Screening of crystals of three elements for a given band gap

The search covers 9 crystals of three elements. Band gap is calculated successively with revPBE+D3(BJ) in GPAW until a value within 0.07 eV of 0.75 eV is found. Before the property calculations, each structure was relaxed with PBEsol. Mean atomic mass of the candidates, known in advance:

<table>
<tr><th>candidate</th><th>structure</th><th>mean atomic mass (u)</th></tr>
<tr><td>Na4TeO5</td><td>P-1</td><td>30</td></tr>
<tr><td>Si3GeO8</td><td>C2/m</td><td>24</td></tr>
<tr><td>InAlSb2</td><td>I-42d</td><td>96</td></tr>
<tr><td>MgZnO2</td><td>Pmmn</td><td>30</td></tr>
<tr><td>Al5Sb4P</td><td>Imm2</td><td>65</td></tr>
<tr><td>Cd4Se3S</td><td>Cm</td><td>90</td></tr>
<tr><td>Bi2SeO2</td><td>I4/mmm</td><td>106</td></tr>
<tr><td>GaAlAs2</td><td>P3m1</td><td>62</td></tr>
<tr><td>Al5InAs6</td><td>Cm</td><td>58</td></tr>
</table>

For crystals of three elements, earlier results indicate that the band gap is mostly smaller where the mean atomic mass is higher. Candidates are selected accordingly. The first candidate is Al5InAs6. Its band gap is 1.49 eV. The value is too high. Cd4Se3S, whose mean atomic mass is higher at 90 u, is calculated next and gives 0.87 eV. A straight line through the last two results puts the target at a mean atomic mass of about 96 u. Of the candidates left, InAlSb2 comes nearest, at 96 u, and it gives 0.71 eV. The result matches 0.75 eV, so this crystal is the one sought. The search ends after three runs.